### Which pressure yields the wanted Fermi velocity in YVCoAu (Amm2)

At what pressure does the Fermi velocity of YVCoAu (Amm2) reach 2.292 ×10⁵ m/s, within 0.004 ×10⁵ m/s? Calculations with PBE in VASP 6.6.1 answer this. Calculations can be done for 0, 2.5, 5 and 10 GPa and for no other setting.

The first setting tried is 0 GPa. It yields 2.303 ×10⁵ m/s. The result is too high, and the first run sat at the edge of the range. So only one direction is left. Running 2.5 GPa gives 2.294 ×10⁵ m/s. This meets the target, 2.292 ×10⁵ m/s, within the tolerance. The search took two runs.